We look among 16 crystals with the zinc-blende structure for one with a lattice parameter a of 5.3482 Å, to within 0.0900 Å. Each candidate is calculated separately with PET-OMat-S in UPET. The mean atomic mass is already known for every candidate and is listed below.

```
candidate  mean atomic mass (u)
CuCl                       49.5
FeAs                       65.4
FeGe                       64.2
AgBr                       93.9
ZrN                        52.6
MnN                        34.5
MnTe                       91.3
HgTe                      164.1
NiSb                       90.2
BP                         20.9
InBi                      161.9
GdO                        86.6
CrSb                       86.9
CrSe                       65.5
AlSb                       74.4
BiSb                      165.4
```

We rely on a trend seen earlier for crystals with the zinc-blende structure: where the mean atomic mass is higher, the lattice parameter a is mostly larger as well. This helps decide which candidate comes next. Run 1: AgBr, giving 6.3114 Å. That is above the target, so the next candidate should have a lower mean atomic mass: CuCl, whose mean atomic mass is 49.5 u. It gives 5.4034 Å. That meets the requirement, and this crystal is the one the search was after. The search took two runs.